We look among 14 crystals that contain chlorine for one whose band gap is 6.40 eV, to within 0.10 eV. Each candidate is calculated separately with HSE06@PBE in GPAW. All structures were first relaxed with PBEsol. The calculations here then started from them. The mean atomic mass of every candidate is already known:

```json
[
  {"candidate": "KAgCl2 (Cm)", "mean atomic mass (u)": 54.47},
  {"candidate": "CaCl2 (fluorite)", "mean atomic mass (u)": 36.99},
  {"candidate": "CdPb2Cl6 (P-31m)", "mean atomic mass (u)": 82.17},
  {"candidate": "Cs2Ge2Br3Cl3 (P-4m2)", "mean atomic mass (u)": 75.71},
  {"candidate": "CsInCl4 (P4_2/nmc)", "mean atomic mass (u)": 64.92},
  {"candidate": "Ca5Br8Cl2 (P4/n)", "mean atomic mass (u)": 60.70},
  {"candidate": "YCl3 (P6_3/m)", "mean atomic mass (u)": 48.81},
  {"candidate": "Sr2ClF3 (Pn-3m)", "mean atomic mass (u)": 44.61},
  {"candidate": "Cs2LiSbCl6 (Fm-3m)", "mean atomic mass (u)": 60.72},
  {"candidate": "Li2HClO (Pnma)", "mean atomic mass (u)": 13.27},
  {"candidate": "Na4TlBrCl4 (R-3m)", "mean atomic mass (u)": 51.80},
  {"candidate": "Cs3LiIBrCl2 (P4/mmm)", "mean atomic mass (u)": 85.42},
  {"candidate": "NaCl (rock salt)", "mean atomic mass (u)": 29.22},
  {"candidate": "Pb2ClF3 (R3m)", "mean atomic mass (u)": 84.47}
]
```

Earlier results for crystals that contain chlorine show that those with a higher mean atomic mass mostly have a smaller band gap. That guides the choice here.

Starting with Cs3LiIBrCl2, we get a band gap of 4.44 eV.

Below target. Next is Ca5Br8Cl2, with a lower mean atomic mass of 60.70 u. Result: 5.83 eV.

A straight line through the last two results puts the target at a mean atomic mass of about 50.56 u. Of the candidates left, Na4TlBrCl4 comes nearest, at 51.80 u, and gives 4.32 eV.

The rule of thumb fails for Na4TlBrCl4: its result moves away from the target. The mean atomic mass is not the whole story, and we keep going. Since that is too low, we pick a crystal with a lower mean atomic mass, namely NaCl at 29.22 u. It gives 6.49 eV.

This crystal meets the condition, and the search ends here.